Search among crystals of the CdI2 type for a prescribed mean nearest-neighbour distance

Target: a mean nearest-neighbour distance of 2.802 Å within 0.030 Å, among 13 crystals of the CdI2 type. Each candidate was calculated individually with r2SCAN+D3(BJ) using GPAW. Each candidate is listed below with its mean atomic mass, which was available before the search.

```
candidate  mean atomic mass (u)
VS2                          38
TiS2                         37
BaCl2                        69
TiSe2                        69
MgSe2                        61
ZrTe2                       115
NbTe2                       116
BaI2                        130
ZrS2                         52
TaS2                         82
HfSe2                       112
SnS2                         61
PdSe2                        88
```

The choice of candidates relied on earlier results for crystals of the CdI2 type, in which the mean nearest-neighbour distance is mostly larger where the mean atomic mass is higher.

Starting with ZrS2, the mean nearest-neighbour distance comes out as 2.561 Å.

The result is too low. The next candidate, TaS2, has a higher mean atomic mass (82 u) and gives 2.465 Å.

The result for TaS2 moved away from the target, contrary to the rule of thumb, so the mean atomic mass alone does not determine the outcome. The search was continued. To raise the result, a candidate with a higher mean atomic mass was selected: NbTe2, with 116 u. It gives 2.790 Å.

This crystal is the one sought, and the search ends after three runs.